Which of 11 crystals that contain indium has a shear modulus of 36.2 GPa within 3.0 GPa? The shear modulus is calculated with PET-MAD-S 1.6 in UPET, one candidate at a time. The formation energy of each candidate, known from earlier calculations, is listed below.

```
candidate      structure  formation energy (eV/atom)
AlGaIn4Sb3As3         Cm                      -0.290
Y3ScIn4B4N12        P3m1                      -0.564
Al2Ga2InN5          Imm2                      -0.910
AlGa2In3As3N3       P3m1                      -0.183
In5Sb3PN             R3m                      -0.006
ScAl2InN4            I-4                      -1.272
GaIn3Sb2As2         P3m1                      -0.284
In3Cd2Ag3          P-6m2                      -0.001
GaIn2N3            I-4m2                      -0.256
Ga2In2SbP3          Fmm2                      -0.330
Ga2InAsN2           P3m1                      -0.160
```

Among crystals that contain indium, a higher formation energy has mostly gone with a lower shear modulus in earlier results. The choice is guided by this.

We start with Y3ScIn4B4N12, whose shear modulus comes out as 50.3 GPa.

This is too high, so a crystal with a higher formation energy follows: Ga2In2SbP3 (-0.330 eV/atom), which gives 34.9 GPa.

It is thus the crystal sought, identified after two runs.